Among 11 crystals of space group C2/c that contain oxygen, one with a minimum direct gap of 6.9 eV within 0.1 eV is searched for. Each candidate is calculated in turn with r2SCAN using VASP. For each candidate, the volume per atom from previous calculations is shown in the table below.

\begin{tabular}{lr}
\hline
candidate & volume per atom (Å³) \\
\hline
CaMgSi2O6 & 10.985 \\
NaMgBO3 & 9.833 \\
NaMgGaO3 & 11.509 \\
Hf2N2O & 12.369 \\
CaGe2O5 & 11.458 \\
LaNbO4 & 13.930 \\
LuAlSi2O7 & 11.300 \\
VPO5 & 11.177 \\
Al2SiO5 & 8.422 \\
NaMgAlO3 & 11.247 \\
Si2GeO6 & 10.860 \\
\hline
\end{tabular}

Among crystals of space group C2/c that contain oxygen, a larger volume per atom has mostly been found together with a smaller minimum direct gap in earlier calculations, and the search is guided accordingly.

The first candidate is Hf2N2O, with a minimum direct gap of 2.6 eV. The result is too low. Al2SiO5, whose volume per atom is smaller at 8.422 Å³, follows and gives 6.9 eV. This matches 6.9 eV within the tolerance, so the search is concluded with this crystal.